Aim: find among 13 films that contain tellurium one whose ionisation energy is 4.579 eV, within 0.070 eV. Candidates are run one by one with r2SCAN in the unnamed plane-wave code. Before these calculations, all structures were relaxed with PBEsol.

Values of band gap already calculated for the candidates:

| candidate | crystal structure | film | band gap (eV) |
|---|---|---|---|
| Pb5TeSeS3(11-20) | R3m | 8.6 Å | 1.4 |
| GeTe2O6(010) | P2_1/c | 13.8 Å | 3.0 |
| Sn2Pb3Te4Se(100) | I4mm | 6.7 Å | 0.2 |
| Zn5TeSe2S2(010) | Imm2 | 4.0 Å | 2.3 |
| AlAuTe2(11-20) | P3m1 | 4.4 Å | 2.2 |
| Zn5Te2S3(100) | C2 | 4.5 Å | 2.5 |
| Zn2Cd2TeS3(11-20) | P3m1 | 4.0 Å | 3.1 |
| GeBi2Te2Se2(10-11) | R-3m | 3.6 Å | 0.3 |
| GeTe(001) | P4/nmm | 8.8 Å | 0.5 |
| ScZn2Te3H(11-20) | P-6m2 | 7.8 Å | 1.0 |
| GeSn4Te2S3(010) | R3m | 6.2 Å | 0.5 |
| Mn2TeSe(11-20) | R3m | 8.5 Å | 0.4 |
| ScGe2SbTe5(010) | Cm | 11.9 Å | 0.9 |

Previous results suggest that, for films that contain tellurium, the ionisation energy is mostly higher where the band gap is larger. Candidates are picked with this in mind.

A first run on GeTe2O6(010) returns an ionisation energy of 7.054 eV.

That is too high, so a crystal with a smaller band gap is next: Sn2Pb3Te4Se(100), whose band gap is 0.2 eV. It gives 4.289 eV.

Since that is too low, GeTe(001) is run next for its larger band gap (0.5 eV). It gives 4.539 eV.

With 4.539 eV for GeTe(001), the target of 4.579 eV is met, and the search ends after three runs.